At which strain along [110] under uniaxial stress does the volume per atom of BaO2 (I4/mmm) reach 16.460 Å³, within 0.020 Å³? Calculations with r2SCAN in the unnamed code answer this. The possible settings are -1.5, 0, +1.5 and +3 %, and no others.

Starting at +3 %, we obtain 16.867 Å³. The current value is too high. Stretching a crystal usually gives it more volume, so 0 % is the next choice, and it gives 16.592 Å³.

From a straight line through the last two runs, the estimate is -1.4 %. The run at -1.5 %, nearest to it, gives 16.464 Å³. This lies close enough to the target of 16.460 Å³, and the search is complete after three runs.

All runs, in the order made:

```
strain (%),volume per atom (Å³)
3,16.867
0,16.592
-1.5,16.464
```